The task is to find, among 16 crystals that contain cadmium, a crystal whose elastic constant C12 lies within 3.0 GPa of 63.5 GPa. Candidates are calculated one after the other with PBEsol in Quantum ESPRESSO. Earlier calculations give the following volume per atom for each of the candidates.

```
candidate	structure	volume per atom (Å³)
ZnAl4CdO8	F-43m	10.053
Zn2CdHgS4	R3m	22.026
Cd2TeS	P3m1	29.371
CdO	rock salt	13.001
MgCdSeS	P3m1	25.343
Al2Cd	CdI2 type	18.122
HgCdSe2	P3m1	28.606
Sc4ZnCdO8	F-43m	12.302
CaCd2As2	P-3m1	23.529
AlCd2CuSe4	I-4	24.478
LiCdN	half-Heusler	12.463
Cd3BN3	P4/mmm	13.268
ZnCdHgS3	P3m1	23.059
Cd3TeSeS	P3m1	28.996
CdHgS2	R3m	25.137
Cd3Mo	Cu3Au type	18.086
```

Since earlier results for crystals that contain cadmium show that those with a larger volume per atom mostly have a lower elastic constant C12, the volume per atom of each candidate offered a guide to where its elastic constant C12 would lie.

The first candidate is AlCd2CuSe4, and its elastic constant C12 comes out as 53.7 GPa. This is below the target, and Zn2CdHgS4 is chosen next for its smaller volume per atom of 22.026 Å³. It yields 49.1 GPa. For Zn2CdHgS4, the value moved away from the target. The volume per atom is evidently not the only factor, and the search continues. With the value too low, a candidate with a smaller volume per atom follows. Al2Cd, whose volume per atom is 18.122 Å³, gives 62.2 GPa. This result, 62.2 GPa for Al2Cd, lies within the tolerance, and the search ends after three runs.